Among 13 films with (10-11) faces, a crystal with an ionisation energy of 6.62 eV, within 0.20 eV, is sought. Candidates are calculated one after another with PBEsol, using VASP 6.6.1.

Values of the band gap from earlier calculations are available for all candidates and are collected below.

\begin{tabular}{lrrr}
\hline
candidate & crystal structure & film & band gap (eV) \\
\hline
La2O3(10-11) & P-3m1 & 8.9 Å & 1.3 \\
GaSiO3(10-11) & P-31m & 10.1 Å & 3.2 \\
CaCd2Sb2(10-11) & – & 7 Å, Ca at the surface & 0.7 \\
C(10-11) & R-3 & 7.1 Å, H-capped & 3.1 \\
TiO2(10-11) & P3\_121 & 7.8 Å & 3.4 \\
SiSn(10-11) & R-3m & 3.6 Å, H-capped & 1.5 \\
CaZn2Sb2(10-11) & P-3m1 & 6.8 Å & 0.5 \\
SrCd2Sb2(10-11) & – & 7 Å, Sr at the surface & 0.6 \\
Sc2O3(10-11) & R-3c & 4.4 Å & 3.0 \\
Si6SeO11(10-11) & – & 14 Å, Se at the surface & 1.4 \\
SiGe3(10-11) & R-3m & 10.3 Å, H-capped & 0.8 \\
Li2SnN2(10-11) & P-3m1 & 5.0 Å & 1.1 \\
Ti2O3(10-11) & R-3c & 4.2 Å & 0.3 \\
\hline
\end{tabular}

In earlier results for films with (10-11) faces, the ionisation energies and band gaps mostly rise together: a larger band gap goes with a higher ionisation energy. The search draws on this.

1. The first crystal taken up is C(10-11), and its ionisation energy is found to be 4.11 eV.
2. Because the result lies below the target, the choice falls on a crystal with a larger band gap, namely TiO2(10-11) (3.4 eV). The calculated value is 7.92 eV.
3. A linear estimate through the last two points indicates a band gap of about 3.3 eV for the target. The remaining candidate nearest to this is GaSiO3(10-11), at 3.2 eV, which gives 6.98 eV.

The search was closed after three runs. The range in which the sought band gap should lie, 3.1 eV to 3.2 eV, was inferred from the accumulated results and the guiding rule. No untried candidate falls within it. The closest result was 6.98 eV, obtained for GaSiO3(10-11).